Runs with PET-OMat-S in UPET are used to find the biaxial strain in the (10-10) plane at which MoN (P6_3/mmc) reaches a density of 8.921 g/cm³. A deviation of up to 0.020 g/cm³ is accepted. Calculations can be done for -1.6, -0.8, 0, +0.8 and +1.6 % and for no other setting.

First run: at +1.6 %, the value is 8.868 g/cm³. So far the result is too low. Since stretching a crystal usually lowers its density, the next run uses +0.8 %. The result is 8.954 g/cm³. The target of 8.921 g/cm³ lies between the results for +0.8 % and +1.6 %. Neither result is within the tolerance. The closer one is +0.8 %, with 8.954 g/cm³. A straight line between the two results reaches the target at about +1.11 %.